The aim is to find the pressure at which BN (R3m) has a maximum zone-centre phonon frequency without LO shift of 1268.3 cm⁻¹, to within 1.0 cm⁻¹. The runs use GFN1-xTB in tblite. The available settings are 0, 1.5, 3 and 4.5 GPa, and no others.

At 0 GPa, the result is 1254.8 cm⁻¹. We started at the end of the range, and the result came out too low. That leaves settings on one side only. Next is 1.5 GPa, which gives 1262.2 cm⁻¹.

Drawing a straight line through the last two results gives roughly 2.7 GPa. The nearest setting we can use is 3 GPa, and it gives 1268.7 cm⁻¹. That matches 1268.3 cm⁻¹ within the tolerance, so no more runs are needed.